Using PW91 in SIESTA 5.4.2, we calculate the formation energy of 8 crystals that contain indium one at a time until we find one that reaches -0.3706 eV/atom within 0.0500 eV/atom.

The mean atomic mass of each candidate is known beforehand and is listed below.

```
candidate	structure	mean atomic mass (u)
GaInAg2S4	Ama2	66.07
AlInCu2O4	P2/m	41.61
GaInAg2Te4	Ama2	113.84
GaInAg2Se4	Ama2	89.52
InN	zinc blende	64.41
AlInO3	R-3c	37.96
InCuO	Cmme	64.79
Sc9In2SnB3	P-3m1	52.36
```

Since earlier results for crystals that contain indium mostly pair a higher mean atomic mass with a higher formation energy, we can use the mean atomic mass to steer the search among these candidates.

The search opens with AlInCu2O4, whose calculated formation energy is -1.5533 eV/atom. As the last result is too low, we pick GaInAg2Se4, whose mean atomic mass of 89.52 u is higher, and find -0.3668 eV/atom. This crystal thus meets the target of -0.3706 eV/atom within the tolerance, and the search is complete after two runs.